The effective electron mass as a criterion for choosing among crystals that contain zinc

Among 12 crystals that contain zinc, one with an effective electron mass of 0.10 mₑ, within 0.02 mₑ, is wanted. Calculations with GLLB-SC in GPAW 26.7.0 treat one candidate at a time. The structures used here come from an earlier relaxation with PBE.

For each candidate, the band gap is already known from previous calculations. The table below shows these values.

```
candidate    structure  band gap (eV)
MgZn2CdSe4       P-42m            2.4
MgZnO2           P-4m2            4.2
Y3ZnTlAs2P2       Cmm2            1.8
ZnCd2Se3         I-4m2            1.4
Zn5PbSe6          P3m1            1.8
Zn4TeSe2S          I-4            2.1
Zn3Te2S             Cm            1.2
Zn3Te2Se        P6_3mc            1.1
MgZn2CdS4         P3m1            3.0
MgZnCd2Se4         I-4            2.3
ZnS             P6_3mc            3.5
MgZnF4         P-42_1m            8.4
```

Earlier results for crystals that contain zinc show that those with a larger band gap mostly have a larger effective electron mass. This trend guides the choice of the next candidate. For MgZn2CdS4, the first candidate, the calculation yields 0.21 mₑ. The value lies above the target. A smaller band gap is called for, and Zn4TeSe2S, at 2.1 eV, gives 0.13 mₑ. Too high a result points to a crystal with a smaller band gap. The choice is Y3ZnTlAs2P2, with 1.8 eV. It yields 0.71 mₑ. Against the rule of thumb, Y3ZnTlAs2P2 lies further from the target than before. The band gap is therefore not the only influence. The search goes on. The next candidate, Zn3Te2Se, has a smaller band gap of 1.1 eV, since the last result was too high. It gives 0.11 mₑ. The tolerance is satisfied. The search ends with this crystal.